Identifying a crystal with a specified substitution energy among nitrogen-doped crystals

Among 13 nitrogen-doped crystals, a crystal is sought whose substitution energy lies within 0.300 eV of −1.370 eV. The substitution energy is obtained candidate by candidate from PBE calculations in Quantum ESPRESSO 7.5.

The change in volume per atom of each candidate is known from earlier calculations and is listed below.

\begin{tabular}{lrrr}
\hline
candidate & crystal structure & defect & change in volume (\%) \\
\hline
SiC & Imm2 & N-doped, +2.25\% biaxial strain in the (110) plane, cell of 32 atoms & -0.5 \\
MgZnO2 & R-3m & N-doped, cell of 28 atoms & 0.4 \\
LaBO3 & P2\_1/m & N-doped, cell of 30 atoms & 0.6 \\
Ba2LaCu3O7 & Pmmm & N-doped, cell of 26 atoms & 0.0 \\
ZnO & rock salt & N-doped, cell of 32 atoms & 0.0 \\
TaWSi2C4 & P3m1 & N-doped, cell of 32 atoms & -0.7 \\
AlP & zinc blende & N-doped, cell of 32 atoms & -4.1 \\
La2O3 & P-3m1 & N-doped, cell of 30 atoms & 0.6 \\
NbFeO4 & Cmmm & N-doped, cell of 36 atoms & -0.2 \\
TaSiC2 & P6\_3mc & N-doped, cell of 48 atoms & -0.3 \\
Sr2HfTiO6 & I4/m & N-doped, cell of 40 atoms & 0.6 \\
C & diamond & N-doped, cell of 54 atoms & 0.4 \\
ZrC & rock salt & N-doped, cell of 32 atoms & -0.4 \\
\hline
\end{tabular}

Earlier results for nitrogen-doped crystals show that those with a larger change in volume per atom mostly have a higher substitution energy, and this guides the choice of candidates.

The search started from N-doped Ba2LaCu3O7, for which the calculated substitution energy is 4.220 eV. The result lies above the target. Accordingly, N-doped TaWSi2C4 was selected, whose change in volume per atom of −0.7 % is smaller. Its calculation yielded −1.325 eV. This identifies the crystal sought, and no further candidates need to be examined.